The question addressed is which of 13 crystals that contain strontium has an electronic permittivity of 4.32, within 0.10. The electronic permittivity is calculated one candidate at a time with PBEsol in VASP. Earlier calculations provide the band gap of every candidate, as shown below.

```
candidate	band gap (eV)
Sr2SnO4 (Cmce)	3.0
Sr2HfPbO6 (Fm-3m)	2.6
Sr2HN (P-3m1)	1.7
SrSnO3 (Imma)	1.9
SrCa3Te4 (Pm-3m)	1.4
Sr4TiSnO8 (C2/m)	3.3
Sr2ZrTiO6 (I4/m)	2.7
SrIF (P4/nmm)	4.3
Sr2TeS (P4/mmm)	1.7
Sr2NbAlO6 (Fm-3m)	3.0
BaSr2O3 (Cmcm)	2.7
SrZrTiPbO6 (F-43m)	2.5
Ba3SrTe4 (Pm-3m)	1.5
```

The selection is guided by a trend seen in earlier results for crystals that contain strontium: where the band gap is larger, the electronic permittivity is mostly lower.

A first calculation was made for SrIF, giving 3.67.

To bring the result up, a candidate with a smaller band gap is needed. The next calculation is for Sr4TiSnO8, with a band gap of 3.3 eV, and gives 4.39.

This is the crystal that was looked for, and no further candidates are examined. In total, two runs were required.